For ZnS (zinc blende), the strain along [111] under uniaxial stress is sought at which the uniaxial stress equals −0.82 GPa to within 0.10 GPa. The calculations employ PBE+D3(BJ) and were run in GPAW 26.7.0. Runs are possible at -1, -0.5, +0.5 and +1 % and at no other settings.

The initial run was made at −0.5 % and produced −0.59 GPa. Because more stretching needs more tensile stress, a value that is too high indicates which side of the range to pursue. The run at −1 % was chosen on that basis and yields −1.17 GPa. Although the target of −0.82 GPa lies between the results of the neighbouring settings −1 % and −0.5 %, neither result is within the tolerance, and the search concludes here. The closest is −0.5 %, with −0.59 GPa. A linear estimate between the two results puts the target near −0.70 %.